# Biaxial strain in the (0001) plane as a means of setting the mean nearest-neighbour distance of Nb2AsC (P6_3/mmc)

The question taken up next concerns Nb2AsC (P6_3/mmc): which biaxial strain in the (0001) plane gives it a mean nearest-neighbour distance of 2.332 Å, to within 0.002 Å? It is settled by calculations with r2SCAN in VASP 6.6.1. Calculations are available at -2.4, -1.2, 0, +1.2 and +2.4 % and at no other settings.

Starting at 0 % gives a value of 2.342 Å. The value so far is too high. Since stretching a crystal usually moves its atoms apart, the next setting is -1.2 %, which gives 2.331 Å. Since this falls within the tolerance, the search is complete. Exactly 2.332 Å would, by interpolation, correspond to roughly -1.09 %.